Using VASP with PBE, we search for the biaxial strain in the (001) plane at which Nb3WO8 (P2/m) reaches a volume per atom of 11.599 Å³, within 0.020 Å³. Calculations are available only at the following settings: -2, -1, 0, +1 and +2 %.

Our starting point is 0 %, which gives 11.805 Å³. The value so far is too high. Since stretching a crystal usually gives it more volume, the next setting should lie on the side this indicates, so we try -1 %. It gives 11.703 Å³.

A linear estimate from the last two runs puts the target at about -2.0 %. The nearest setting we can use is -2 %, and it gives 11.587 Å³. With this, the target of 11.599 Å³ is met within the tolerance, and the search is complete.

The following table gathers every run from this section, in the order in which it was performed.

| strain (%) | volume per atom (Å³) |
|---|---|
| 0 | 11.805 |
| -1 | 11.703 |
| -2 | 11.587 |